## Tuning the lattice parameter c of BN (wurtzite) by pressure

The task is to find the pressure at which BN (wurtzite) has a lattice parameter c of 4.1751 Å, to within 0.0020 Å. The calculations use PBEsol in VASP. Only the settings 0, 3, 6 and 9 GPa are available for runs.

The search begins at 0 GPa, with a result of 4.2053 Å. So far the result is too high. We know that pressure usually shortens the lattice parameters. This points to 6 GPa as the next setting, which gives 4.1845 Å. The linear estimate from the last two runs is about 8.7 GPa. We use the closest setting, 9 GPa, and get 4.1746 Å. The result lies within the tolerance, and the target of 4.1751 Å is met after three runs.